The question is at which pressure the change in volume per atom of KTaSO2 (P4/mmm) reaches -5.58 %, within 0.60 %. I answered it with SevenNet-l3i5 calculations in SevenNet. The runs are limited to 5, 10, 15 and 20 GPa.

I started at 15 GPa. That gives -9.36 %. The result falls short of the target. One run can't tell me which way to move, so I tried 5 GPa as well. It came out at -3.58 %.

From the last two runs, a linear estimate gives about 8.5 GPa. The closest available choice is 10 GPa. The result there is -6.66 %. Between the neighbouring settings 5 GPa and 10 GPa, the result passes through -5.58 %. Neither of them lands within the tolerance, though. 10 GPa comes closest, with -6.66 %. If the result changed linearly between them, the target would sit at roughly 8.2 GPa.